Candidates for a target transverse speed of sound among crystals of space group R-3m that contain sulfur

Objective: identify which of 8 crystals of space group R-3m that contain sulfur has a transverse speed of sound of 2.165 km/s, within 0.020 km/s. The transverse speed of sound is calculated with SevenNet-l3i5 in SevenNet, one candidate at a time. The table below gives the mean atomic mass of every candidate, which is known beforehand.

| candidate | mean atomic mass (u) |
|---|---|
| Gd2SeS | 106.4 |
| Ge2SeS | 64.1 |
| Sn2SeS3 | 68.8 |
| Ge2TeS3 | 61.5 |
| Ir3Sn2S2 | 125.5 |
| InAgS2 | 71.7 |
| Pb2SeS | 131.4 |
| Zr2TeS3 | 67.7 |

Within crystals of space group R-3m that contain sulfur, earlier results link a higher mean atomic mass to a lower transverse speed of sound in most cases. The selection relies on this.

First run: InAgS2, giving 1.582 km/s.

The result is below the target, so the next candidate has a lower mean atomic mass: Ge2SeS, at 64.1 u. It gives 2.533 km/s.

A straight line through the last two results places the target at a mean atomic mass of about 67.0 u. Of the remaining candidates, Zr2TeS3 is nearest, at 67.7 u, and gives 1.991 km/s.

The mean atomic mass window set by the results and the search rule, 64.1 u to 67.7 u, contains no untried candidate, so the search ends without a match. The closest result was for Zr2TeS3, which gave 1.991 km/s.